Using SevenNet-0 in SevenNet, the shear strain between [100] and [010] was adjusted from run to run to bring the mean nearest-neighbour distance of HfTi2WC4 (C2/m) to 2.157 Å, within 0.004 Å. The available settings are limited to 0, +1.8, +3.6 and +5.4 %.

The first run, at 0 %, gives 2.184 Å. The first run used a setting at one end of the available range, and its value was too high. Only settings on one side therefore remain, and the next is +3.6 %, which gives 2.169 Å. A straight line through the last two runs reaches the target at about +6.5 %. The nearest available setting is +5.4 %, which gives 2.150 Å. The settings +3.6 % and +5.4 % are adjacent, and their results bracket 2.157 Å. Neither is close enough, so no setting is accepted. The nearest result is 2.150 Å, from +5.4 %, and a straight line between the two points crosses the target at about +4.7 %.

Each run mentioned above appears in the table that follows, listed in the order in which it was carried out.

\begin{tabular}{lr}
\hline
strain (\%) & mean nearest-neighbour distance (Å) \\
\hline
0 & 2.184 \\
3.6 & 2.169 \\
5.4 & 2.150 \\
\hline
\end{tabular}